In this exercise, the bulk modulus of 10 crystals that contain titanium is calculated one candidate at a time, using PET-OMat-S in UPET, until one comes within 6 GPa of 149 GPa. The following table gives the volume per atom for each candidate, as found in earlier calculations.

```json
[
  {"candidate": "Ti2NbGe6 (C222)", "volume per atom (Å³)": 16.27},
  {"candidate": "Ti2TaVSi6Ge2 (C2)", "volume per atom (Å³)": 14.43},
  {"candidate": "Ti2VCN2 (P3m1)", "volume per atom (Å³)": 9.48},
  {"candidate": "Ti3Ta2NbC6 (C2/m)", "volume per atom (Å³)": 10.77},
  {"candidate": "ZrTiPt2Si2 (Pmn2_1)", "volume per atom (Å³)": 15.78},
  {"candidate": "Ti4CoNiRh2 (P4/mmm)", "volume per atom (Å³)": 14.29},
  {"candidate": "TiTa2CrO8 (Imm2)", "volume per atom (Å³)": 11.42},
  {"candidate": "TiTaAlCo (Pmmm)", "volume per atom (Å³)": 14.90},
  {"candidate": "TiSn3Se2S6 (C2)", "volume per atom (Å³)": 24.31},
  {"candidate": "Ti2Mo2CN (I-4m2)", "volume per atom (Å³)": 12.76}
]
```

To guide the choice, we rely on earlier results for crystals that contain titanium: where the volume per atom is larger, the bulk modulus is mostly lower.

The search begins with Ti4CoNiRh2, for which the result is 168 GPa.

Since the value is too high, we try TiTaAlCo, whose volume per atom is larger at 14.90 Å³. The result is 150 GPa.

This crystal meets the requirement, so no further candidates need to be checked.